To find a formation energy of -0.81 eV/atom, within 0.07 eV/atom, among 15 crystals that contain phosphorus, we calculate the formation energy of single candidates in turn, with MACE-MPA-0 in MACE.

The volume per atom of each candidate is known from earlier calculations and is listed below.

```
candidate    structure  volume per atom (Å³)
Ga3SbAsPN2          Cm                 17.99
Al2InAsP2         P3m1                 23.37
Al3Ga3PN5           Cm                 12.65
RbPH2O4           Fdd2                 13.88
Al4AsP3          P-43m                 21.29
GaIn3SbP3         Amm2                 27.25
Al4As3P          P-43m                 22.65
In2SbP           P-4m2                 31.19
Sc2TlP3          P-6m2                 20.96
GaIn3P4           Amm2                 25.28
AlGaIn2As3P        R3m                 25.72
Sc2AsPO8         I-4m2                 11.52
Na3Bi2PS6        P-3m1                 22.71
Al6AsP5           P3m1                 21.09
TaNbAsP           Imm2                 16.51
```

Earlier results for crystals that contain phosphorus show that those with a larger volume per atom mostly have a higher formation energy. We use this to guide the choice.

We begin with Na3Bi2PS6, for which the calculation gives -0.60 eV/atom. Too high, then, and so the next candidate should have a smaller volume per atom. We take Al6AsP5 (21.09 Å³) and find -0.61 eV/atom. Since we are above the target, we choose a crystal with a smaller volume per atom. Sc2TlP3, at 20.96 Å³, gives -0.72 eV/atom. The value lies above the target. Moving to a smaller volume per atom, we calculate Ga3SbAsPN2, whose volume per atom is 17.99 Å³, and get -0.02 eV/atom. Contrary to the rule of thumb, Ga3SbAsPN2 took us further from the target. The volume per atom is evidently not the only factor, so we carry on. Since we are above the target, we choose a crystal with a smaller volume per atom. Sc2AsPO8, at 11.52 Å³, gives -2.73 eV/atom. The last two results, joined by a straight line, reach the target at a volume per atom of roughly 16.10 Å³. TaNbAsP, with 16.51 Å³, is the nearest candidate left, and its result is -0.74 eV/atom. That is close enough to the target of -0.81 eV/atom, so this crystal is our answer.